The transverse strain of Te (P3_221) is to be brought to −0.22 %, within 0.04 %, by adjusting the strain along [1-100] under uniaxial stress. All runs use PBEsol in GPAW. The admissible settings are limited to -1.6, -0.8, +0.8 and +1.6 %.

At +1.6 %, the initial calculation yields −0.41 %. At this stage the result is too low. It is known that a crystal that is stretched in one direction usually shrinks across it. The search therefore moves to −0.8 %, where the value is 0.21 %. The straight line through the previous two results meets the target at about +0.86 %. Taking the nearest available setting, +0.8 %, the value obtained is −0.21 %. With this result inside the tolerance, the search stops.